Which of 10 films with (110) faces has an ionisation energy of 5.586 eV, within 0.200 eV? We calculate the ionisation energy one candidate at a time with HSE06 in VASP. The calculations use structures previously relaxed with r2SCAN. Each candidate's band gap, taken from earlier calculations, is listed in the table.

<table>
<tr><th>candidate</th><th>crystal structure</th><th>film</th><th>band gap (eV)</th></tr>
<tr><td>Ga2GeS(110)</td><td>I-42d</td><td>4.0 Å</td><td>2.083</td></tr>
<tr><td>ThSiO4(110)</td><td>I4_1/amd</td><td>12.6 Å</td><td>5.880</td></tr>
<tr><td>ScInN2(110)</td><td>P4/mmm</td><td>6.8 Å</td><td>0.555</td></tr>
<tr><td>CsCl(110)</td><td>CsCl type</td><td>11.2 Å</td><td>5.403</td></tr>
<tr><td>GeO2(110)</td><td>rutile</td><td>15.6 Å</td><td>3.352</td></tr>
<tr><td>SnTe(110)</td><td>rock salt</td><td>4.5 Å</td><td>1.359</td></tr>
<tr><td>TlCuSe2(110)</td><td>I-42d</td><td>8.3 Å</td><td>0.732</td></tr>
<tr><td>Hf2InPt2Sb(110)</td><td>I-42d</td><td>4.5 Å</td><td>0.303</td></tr>
<tr><td>Ag2O3(110)</td><td>Fdd2</td><td>12.1 Å</td><td>0.899</td></tr>
<tr><td>ZnSnAs2(110)</td><td>I-42d</td><td>6.2 Å</td><td>0.602</td></tr>
</table>

The choice is guided by earlier results for films with (110) faces: those with a larger band gap mostly have a higher ionisation energy.

1. First, CsCl(110) is calculated: 6.326 eV.
2. To lower the result, the next candidate has a smaller band gap: GeO2(110) at 3.352 eV, yielding 9.017 eV.
3. The step to GeO2(110) went the wrong way, showing that the band gap is not all that counts. We continue. Since the value lies above the target, we turn to Hf2InPt2Sb(110), whose band gap is smaller at 0.303 eV. It gives 4.135 eV.
4. Joining the last two results by a straight line gives a band gap of about 1.209 eV for the target. SnTe(110), with 1.359 eV, is nearest and gives 4.903 eV.
5. Linear estimation suggests a band gap of about 2.298 eV. Among those left, Ga2GeS(110) (2.083 eV) is closest, with a result of 5.506 eV.

This is the crystal sought, found after five runs.